For Ta3AlC2 (P6_3/mmc), I searched for the biaxial strain in the (0001) plane that gives a mean nearest-neighbour distance of 2.2932 Å within 0.0006 Å, using PET-OMAD-S in UPET 0.3.1. There are no runs outside -1, 0, +1 and +2 %, so intermediate settings cannot be checked.

At 0 % the result is 2.2889 Å.

Current result: too low. Stretching a crystal usually moves its atoms apart, so the correction points one way, and +1 % is the next run. It gives 2.2922 Å.

That step went the right way but not far enough, so next is +2 %: 2.2950 Å.

The target of 2.2932 Å falls between the results for +1 % and +2 %, which are adjacent settings, and both miss it by more than the tolerance. Best available: +1 %, giving 2.2922 Å. A straight line between the two reaches the target near +1.4 %.